### Finding the pressure that gives HgSe (zinc blende) a chosen lattice parameter a

At which pressure does the lattice parameter a of HgSe (zinc blende) come to 5.9941 Å, within 0.0100 Å? The following runs with r2SCAN in VASP 6.6.1 settle this. Calculations are available only at the following settings: 0, 2, 4, 6 and 8 GPa.

The first run, at 0 GPa, gives 6.1929 Å.

The current value is too high. Since pressure usually shortens the lattice parameters, the next setting has to lie on the side that corrects this, which is 4 GPa. It gives 6.0549 Å.

A straight line through the last two runs reaches the target at about 5.8 GPa. The nearest setting available is 6 GPa, which gives 6.0002 Å.

The result is within the tolerance, which ends the search.